A search among crystals with the cubic perovskite structure that contain oxygen for a prescribed longitudinal speed of sound

The target is a longitudinal speed of sound of 6.10 km/s, within 0.10 km/s, among 16 crystals with the cubic perovskite structure that contain oxygen. The longitudinal speed of sound is obtained for one candidate at a time from PBE calculations in VASP 6.6.1.

Prior to the search, the mean atomic mass of each candidate is known. These values are given below.

| candidate | mean atomic mass (u) |
|---|---|
| SrPbO3 | 68.6 |
| CaSiO3 | 23.2 |
| BaTiO3 | 46.6 |
| TiBiO3 | 61.0 |
| HfSnO3 | 69.0 |
| YFeO3 | 38.5 |
| SrSnO3 | 50.9 |
| BaSnO3 | 60.8 |
| MoPbO3 | 70.2 |
| PbZrO3 | 69.3 |
| BaNbO3 | 55.6 |
| BaZrO3 | 55.3 |
| TiInO3 | 42.1 |
| TiGeO3 | 33.7 |
| CaSnO3 | 41.4 |
| GeSnO3 | 47.9 |

The choice is guided by earlier results for crystals with the cubic perovskite structure that contain oxygen, in which those with a higher mean atomic mass mostly have a lower longitudinal speed of sound.

The search begins with TiInO3, which gives 6.73 km/s.

This is too high, so a crystal with a higher mean atomic mass is taken next: SrSnO3, whose mean atomic mass is 50.9 u. It gives 6.53 km/s.

A straight line through the last two results puts the target at a mean atomic mass of about 69.8 u. Of the remaining candidates, MoPbO3 comes nearest (70.2 u), and it gives 5.30 km/s.

A straight line through the last two results puts the target at a mean atomic mass of about 57.6 u. BaNbO3 comes nearest among those left, at 55.6 u. It gives 6.69 km/s.

A straight line through the last two results puts the target at a mean atomic mass of about 61.8 u. Of those left, TiBiO3 comes nearest (61.0 u), and it gives 5.38 km/s.

With the value too low, BaSnO3 is chosen next for its lower mean atomic mass of 60.8 u. Its result is 6.06 km/s.

This identifies the crystal sought, after six runs.